Search among crystals that contain nitrogen for a target band gap

Among 10 crystals that contain nitrogen, a crystal with a band gap of 2.499 eV, to within 0.100 eV, was sought. Candidates were calculated one after another with r2SCAN, using VASP. These calculations were performed on structures relaxed in advance with PBEsol. The following table gives the mean atomic mass of each candidate, which was known before the search began.

\begin{tabular}{lr}
\hline
candidate & mean atomic mass (u) \\
\hline
Ti2N (rutile) & 36.58 \\
Na2LiN3O6 (Imm2) & 15.91 \\
Mn3PtN (R-3m) & 74.78 \\
GaN (wurtzite) & 41.87 \\
AgH2N (I-4) & 30.97 \\
ScN (P6\_3/mmc) & 29.48 \\
LiAu2N (P4/mmm) & 103.72 \\
Hf3Si2GeN8 (Pm) & 55.45 \\
VPbN2 (R-3m) & 71.54 \\
Ta6CN5 (P2/m) & 97.31 \\
\hline
\end{tabular}

In earlier results for crystals that contain nitrogen, crystals whose mean atomic mass was higher mostly had a smaller band gap. Candidates were chosen with this in mind.

1. VPbN2 was calculated first, and its band gap was found to be 0.000 eV.
2. As the value fell short of the target, the next candidate was Na2LiN3O6, whose mean atomic mass was lower at 15.91 u. The result was 2.543 eV.

This crystal matched the target of 2.499 eV, and the search ended after two runs.